Calculations with PBEsol (Quantum ESPRESSO) were run on one candidate after the other to find which of 11 films with (100) faces that contain titanium has a density of states near the Fermi level of 1.62 states/eV per atom, with a tolerance of 0.04 states/eV per atom. Earlier calculations provide the mean nearest-neighbour distance of each candidate, as given in the table below.

```
candidate        crystal structure                    film  mean nearest-neighbour distance (Å)
HfTiCu2Ge2(100)               I4mm                   5.5 Å                                2.517
HfTi2(100)                    C2/m                   4.8 Å                                2.659
TiVSi3Ge(100)                   C2                   8.2 Å                                2.477
ZrTi3B2C2(100)                   –  9 Å, Zr at the surface                                2.016
TiNbCu2(100)                  P2/m                   4.8 Å                                2.606
TiTaRu2(100)                  Pmma                   8.8 Å                                2.591
HfTi5N6(100)                  C2/m                   4.5 Å                                2.050
TiPtSiGe(100)                    –  7 Å, Pt at the surface                                2.468
TiO(100)                      C2/m                  16.7 Å                                2.019
TiNbO4(100)                   Cmmm                  13.2 Å                                1.908
Hf2TiNbSi4(100)                  –  7 Å, Nb at the surface                                2.483
```

For films with (100) faces that contain titanium, earlier results indicate that the density of states near the Fermi level is mostly higher where the mean nearest-neighbour distance is larger. This relation was used to choose candidates.

First in line is TiNbCu2(100), yielding 1.37 states/eV per atom. Since the value falls short, a candidate with a larger mean nearest-neighbour distance comes next. That is HfTi2(100) (2.659 Å), which gives 1.64 states/eV per atom. Hence this crystal is the one being looked for, and no further candidates need to be examined.